**Searching crystals that contain selenium for a target minimum direct gap**

Among 10 crystals that contain selenium, we look for a minimum direct gap of 0.912 eV, with a tolerance of 0.070 eV. The minimum direct gap is calculated with LDA in VASP 6.6.1, one crystal after another.

The mean atomic mass is already known for every candidate and is listed below.

```
candidate	mean atomic mass (u)
Zn5HgSe6 (P3m1)	83
ZnPbTeSe (P3m1)	120
Mg3CdSe3S (R3m)	57
NaYSe2 (R-3m)	67
HfHg2Se4 (I-4)	128
BaSeS (Cc)	83
WMoSeS3 (Cm)	76
Zn3SeS2 (Cc)	57
Sn3Se2S4 (P3m1)	71
K2CdSe2O6 (R-3m)	40
```

Among crystals that contain selenium, a higher mean atomic mass has in earlier results mostly gone with a smaller minimum direct gap, and we use this to pick the next candidate.

We start with Mg3CdSe3S, which gives 2.025 eV. The result is above the target. Next is BaSeS, with a higher mean atomic mass of 83 u, which gives 0.955 eV. So this is the crystal that matches the target of 0.912 eV, and the search ends.